The question is at which biaxial strain in the (100) plane the strain normal to the plane of AlWMo2 (P2/m) equals -0.64 %, to within 0.10 %. It is answered by r2SCAN calculations carried out in VASP. Runs are available only at the following settings: -1.6, -0.8, +0.8 and +1.6 %.

The initial calculation at +1.6 % yields -1.12 %. As a crystal that is stretched in a plane usually gets thinner across it, a value that is too low indicates on which side to continue. The next run uses -0.8 % and yields 0.62 %. From a linear estimate the target lies at about +0.94 %. At +0.8 %, the nearest available setting, the value is -0.58 %. This value lies within the tolerance around the target of -0.64 %, so the search stops here.